This search covers 9 crystals that contain arsenic. It looks for a linear thermal expansion coefficient at 300 K of 3.4 ×10⁻⁶/K, within 0.5 ×10⁻⁶/K. Each run is a PET-OMAD-S calculation in UPET 0.3.1 for a single candidate.

Known values of the formation energy from earlier calculations are listed for all candidates.

```
candidate              formation energy (eV/atom)
LaRu2As2 (I4/mmm)                          -0.757
GaBAs2 (R3m)                                0.040
CaAuAs (half-Heusler)                      -0.713
BaLiAs (P6_3/mmc)                          -0.981
In3AsP2 (I-4m2)                            -0.198
BaMg2SbAs (C2/m)                           -0.846
TaSiAs (P4/nmm)                            -0.589
Al4AsP3 (R3m)                              -0.529
Al4SbAs3 (I-42m)                           -0.338
```

Among crystals that contain arsenic, a higher formation energy mostly goes with a smaller linear thermal expansion coefficient at 300 K. Earlier results show this. The search uses it as a guide.

Run 1: BaMg2SbAs. Result: 14.8 ×10⁻⁶/K. Too high. The next pick is Al4SbAs3, whose formation energy is higher, at -0.338 eV/atom. It gives 3.2 ×10⁻⁶/K. This crystal matches the target of 3.4 ×10⁻⁶/K. The search is complete after two runs.